## Searching crystals that contain boron for a target shear modulus

Among 12 crystals that contain boron, which one has a shear modulus of 58.6 GPa, to within 6.0 GPa? Each candidate is calculated in turn with PET-OMat-S, using UPET 0.3.1. The following table gives the formation energy for each candidate, as found in earlier calculations.

| candidate | structure | formation energy (eV/atom) |
|---|---|---|
| Ga2BAsP2 | I-4m2 | -0.1528 |
| B8BiSb3As4 | I-4m2 | 0.3208 |
| B4PN3 | Pm | -0.5988 |
| FeCoB2 | Pmn2_1 | -0.3587 |
| MnCoNi2B2 | Cm | -0.2552 |
| Ga3In2BSb6 | Pmm2 | 0.0305 |
| MnMoB4 | Pmmm | -0.2748 |
| ZrWB4 | P-6m2 | -0.4717 |
| Cr2WB3 | Amm2 | -0.4517 |
| GaBPN | Pmn2_1 | -0.4253 |
| CoPtB2 | P2_1/m | -0.0972 |
| Fe2CoNiB2 | Cm | -0.2613 |

In earlier results for crystals that contain boron, crystals with a higher formation energy have usually had a lower shear modulus. The search makes use of this trend.

The first candidate is GaBPN, whose shear modulus comes out at 117.0 GPa. The result is above the target, so we move to a crystal with a higher formation energy. We choose Ga2BAsP2 (-0.1528 eV/atom), which gives 54.4 GPa. The target of 58.6 GPa is met within the tolerance, so this is the crystal we wanted.